## Biaxial strain in the (0001) plane and the minimum direct gap of Mg3Sb2 (P-3m1)

Calculations with r2SCAN in the unnamed plane-wave code are used to identify the biaxial strain in the (0001) plane that brings the minimum direct gap of Mg3Sb2 (P-3m1) to 1.884 eV, within 0.008 eV. Only the settings -2.25, -1.5, -0.75 and 0 % are accessible to calculation.

A first calculation is carried out at 0 % and returns 1.779 eV.

Because the initial run employed an extreme setting and its result fell short of the target, the search can continue in one direction only. The setting -1.5 % is taken next and yields 1.883 eV. The value falls within the accepted tolerance, which brings the search to an end after two runs.